Dependence of the density of Al3SbAs2 (Imm2) on share of Al replaced by Ga

We determine the share of Al replaced by Ga at which the density of Al3SbAs2 (Imm2) reaches 4.51 g/cm³, within 0.07 g/cm³, using PBE calculations in the unnamed plane-wave code. Calculations are available only at 0, 16.7, 50, 83.3 and 100 %.

The first run, at 16.7 %, gives 4.05 g/cm³.

Since the result falls short of the target and the direction of change is not yet known, a second run follows at 50 %, yielding 4.50 g/cm³. With this, the search for 4.51 g/cm³ is complete after two runs.